Target: a density of 9.44 g/cm³, within 0.30 g/cm³, among 11 crystals of space group Pmn2_1. Each candidate is calculated with PBE in VASP, one after the other. Each candidate's mean atomic mass is available in advance and appears in the table below.

```
candidate   mean atomic mass (u)
TiNiSi2                       41
HfNiSi2                       73
CoPtW2P2                     114
HfTiN                         80
Nb2VN3                        46
HfTi3Si4                      54
Ni2W2CS                       88
Cs2InAuBr6                   106
ZrNiSi2                       52
ZrTiN                         51
TaIrSi2                      107
```

In crystals of space group Pmn2_1, the density is mostly higher when the mean atomic mass is higher, as earlier results show. The search uses this trend to pick candidates.

First calculated is HfTi3Si4. Its density comes out as 5.81 g/cm³.

Too low. The next candidate, HfTiN, has a higher mean atomic mass of 80 u and gives 9.52 g/cm³.

This crystal meets the target of 9.44 g/cm³, found after two runs.